### Choosing a crystal with a set minimum direct gap from a group of crystals with the zinc-blende structure

The task was to find which of 10 crystals with the zinc-blende structure had a minimum direct gap of 2.12 eV, within 0.10 eV. The minimum direct gap was calculated with HSE06 in VASP 6.6.1 for one candidate at a time. The atomic positions and cell shapes came from an earlier relaxation with PBE.

The known mean atomic mass of the candidates is listed in the next table.

\begin{tabular}{lr}
\hline
candidate & mean atomic mass (u) \\
\hline
BAs & 42.87 \\
BeO & 12.51 \\
CdSe & 95.69 \\
AlSb & 74.37 \\
ZrC & 51.62 \\
YN & 51.46 \\
ZnS & 48.72 \\
CuBr & 71.72 \\
MgTe & 75.95 \\
HfC & 95.25 \\
\hline
\end{tabular}

Since earlier results for crystals with the zinc-blende structure mostly paired a higher mean atomic mass with a smaller minimum direct gap, this was used to decide which candidate to try.

For the first candidate, BAs, the minimum direct gap was 4.11 eV. Because the result was too high, the search turned to a higher mean atomic mass. CuBr, with a mean atomic mass of 71.72 u, gave 2.13 eV. This matched the target of 2.12 eV, and the search was stopped.